It is to be determined at which pressure a lattice parameter a of 6.492 Å ± 0.004 Å is obtained for HfTi7Si7Ge (Pm). PBEsol calculations are run in GPAW for this. The runs are restricted to 0, 1.5, 3 and 4.5 GPa.

The search is started at 0 GPa, where 6.537 Å results. Because pressure usually shortens the lattice parameters, a value that is too high indicates on which side the next setting should lie. The setting 1.5 GPa was taken and yielded 6.513 Å.

The last two runs are joined by a straight line, which meets the target at about 2.8 GPa. The nearest setting, 3 GPa, gives 6.489 Å. The result lies close enough to the target, and no further runs are needed. In total, three runs were made.